We want the ionisation energy of BiSbSe3 (single layer) to come to 5.905 eV, give or take 0.006 eV, by changing the biaxial strain in its plane. Each run is a calculation with LDA in GPAW 26.7.0. Only the following settings are available for runs: 0, +0.75, +1.5 and +2.25 %.

Starting at 0 %, we find 5.814 eV. An initial calculation at the limit of the range gave a value below the target. Only settings in one direction are therefore left, and +0.75 % follows with 5.861 eV. Drawing a straight line through the last two results, we expect the target near +1.45 %. We run at +1.5 %, the closest setting available, and obtain 5.908 eV. That is within the tolerance, and the search is complete.